## TiMo3Te4Se4 (P3m1): the biaxial strain in the (0001) plane for a given in-plane stress

This search looks for the biaxial strain in the (0001) plane that gives TiMo3Te4Se4 (P3m1) an in-plane stress of 1.60 GPa ± 0.30 GPa. The runs are made with PBE+D3(BJ) in GPAW 26.7.0. The available settings are limited to -2, -1, +1 and +2 %.

The first run is at -2 % and gives -3.44 GPa. So far the value is too low. It is known that more stretching needs more tensile stress. This points to -1 % as the next setting. The result is -1.66 GPa.

Joined by a straight line, the last two runs reach the target at about +0.8 %. So the next run is at +1 %, the nearest setting available. It gives 1.53 GPa. The result is close enough to the target. No further runs are needed.